The aim is to find, among 11 crystals of space group C222 that contain oxygen, one with a band gap of 3.074 eV, within 0.200 eV. Candidates are calculated one by one with LDA in GPAW. The crystal structures were relaxed beforehand with PBEsol.

The mean atomic mass is already known for every candidate:

```
candidate	mean atomic mass (u)
Si2SnO6	30
Sn2CO6	38
WSi2O6	37
Nb3VO8	38
Si2GeO6	25
ZrSi2O6	27
TiSi2O6	22
Zr2HfTaO8	56
Ti3VO8	27
Hf3VO8	60
HfSi2O6	37
```

In earlier results for crystals of space group C222 that contain oxygen, those with a higher mean atomic mass mostly have a smaller band gap. The choice of candidate follows this trend. The first candidate is Zr2HfTaO8, with a band gap of 0.000 eV. This is too low, so the next candidate has a lower mean atomic mass: Sn2CO6, at 38 u. It gives 1.626 eV. The last two results, joined by a straight line, place the target at a mean atomic mass of about 22 u. TiSi2O6, at 22 u, is nearest and gives 4.187 eV. By a linear estimate from the last two results, the target lies near a mean atomic mass of 29 u. The closest candidate left is Si2SnO6 (30 u), which yields 3.169 eV. That matches the target of 3.074 eV, so this is the crystal sought. The search ends after four runs.